**Finding the strain along [11-20] under uniaxial stress that gives SiGe (wurtzite) a chosen maximum zone-centre phonon frequency without LO shift**

This search looks for the strain along [11-20] under uniaxial stress that gives SiGe (wurtzite) a maximum zone-centre phonon frequency without LO shift of 467.38 cm⁻¹, to within 1.00 cm⁻¹. Each run is a Tersoff calculation in LAMMPS 22 Jul 2025. Runs can be made at -4.5, -3, -1.5 and 0 % only.

A first calculation at 0 % yields 446.54 cm⁻¹. A result that is too low at an extreme setting leaves settings on one side only. The search therefore continued with −3 %. This run gave 465.07 cm⁻¹.

The target is still further on. The next run is made at −4.5 %. It gives 471.47 cm⁻¹. The search ended without a suitable setting. The settings −4.5 % and −3 % are neighbours, and the target lies between their results. Neither result is within the tolerance. The closest is −3 %, with 465.07 cm⁻¹. Linear interpolation places the target of 467.38 cm⁻¹ at about −3.5 %.

The following table summarizes the runs. Their order is the order in which they were made.

\begin{tabular}{lr}
\hline
strain (\%) & max. phonon at Γ, no LO shift (cm⁻¹) \\
\hline
0 & 446.54 \\
-3 & 465.07 \\
-4.5 & 471.47 \\
\hline
\end{tabular}